**Target lattice parameter a of BaZr2SnO6 (Pmm2): scan over share of Zr replaced by Hf**

The question was at which share of Zr replaced by Hf the lattice parameter a of BaZr2SnO6 (Pmm2) would come to 4.1411 Å, with a tolerance of 0.0010 Å. Calculations with PBEsol in VASP were used to answer it. Calculations were possible only at 0, 25, 50, 75 and 100 %, so the search was restricted to these settings.

We started at 0 %, which gave 4.1584 Å. The opening run sat at one end of the range of settings, and its result was too high. That left settings on one side only, and the run at 25 % that followed gave 4.1531 Å.

A straight line through the last two runs reached the target at about 82 %. The nearest available setting was 75 %, which gave 4.1411 Å. This was close enough to the target, and we stopped the search at that point.